Searching crystals of three elements for a target minimum direct gap

The aim is to find, among 12 crystals of three elements, one whose minimum direct gap comes to 4.5 eV, within 0.1 eV. I ran PBE in SIESTA for one candidate at a time.

Each candidate's formation energy is known from earlier calculations and is given in the following table.

| candidate | structure | formation energy (eV/atom) |
|---|---|---|
| MgAl2Se4 | spinel | -1.02 |
| Al4N3F3 | C2 | -2.02 |
| Ca2AsF | R-3m | -2.06 |
| CaZnO2 | P-4m2 | -2.16 |
| ZnAl2S4 | spinel | -1.08 |
| HfSi4C5 | R3m | -0.13 |
| Ge5SnN8 | F-43m | 0.02 |
| ZrGeO4 | P2_12_12 | -2.47 |
| HfNF | half-Heusler | -2.57 |
| KLiS | P6_3/mmc | -1.27 |
| AlIn2N3 | P3m1 | -0.42 |
| Mg2SiO4 | spinel | -2.80 |

Among crystals of three elements, the earlier calculations mostly pair a higher formation energy with a smaller minimum direct gap. I applied this rule only to crystals of three elements when choosing the next candidate.

For the first candidate, ZrGeO4, I obtained 2.7 eV.

Since the result was too low, the next candidate needed a lower formation energy. I chose Mg2SiO4, with -2.80 eV/atom, and got 4.5 eV.

That matches the target of 4.5 eV within the tolerance, which makes this crystal the one sought. The search took two runs.